At what biaxial strain in the (001) plane does the volume per atom of ZnBeTeS (Cm) come to 21.54 Å³, within 0.04 Å³? Calculations with MACE-MPA-0 in MACE answer this. The computed data cover only the settings -1.6, -0.8, 0, +0.8 and +1.6 %.

The first run, at −0.8 %, gives 20.94 Å³.

The result is too low, and because stretching a crystal usually gives it more volume, the correction points toward 0 %. The run there gives 21.14 Å³.

By a straight line through the two latest runs, the target lies at about +1.60 %, so +1.6 % is next, giving 21.55 Å³.

The target of 21.54 Å³ is thus met within the tolerance.